## Setting the lattice parameter a of GaAs (zinc blende) through the share of As replaced by P

I looked for the share of As replaced by P at which the lattice parameter a of GaAs (zinc blende) reaches 5.5410 Å, within 0.0100 Å, by calculating it with PBE+D3(BJ) in GPAW. Only 0, 25, 50, 75 and 100 % can be used as settings.

A first run at 25 % results in 5.6467 Å. Because the result is too high and a single point gives no direction, the next run was at 50 %. It yields 5.5928 Å. A linear estimate from the last two points gives about 74 %, so I chose the nearest available setting, 75 %. This yields 5.5398 Å. This is within the tolerance of the target, so I stopped the search here.

The following table gives the complete sequence of runs described above.

| share replaced (%) | a (Å) |
|---|---|
| 25 | 5.6467 |
| 50 | 5.5928 |
| 75 | 5.5398 |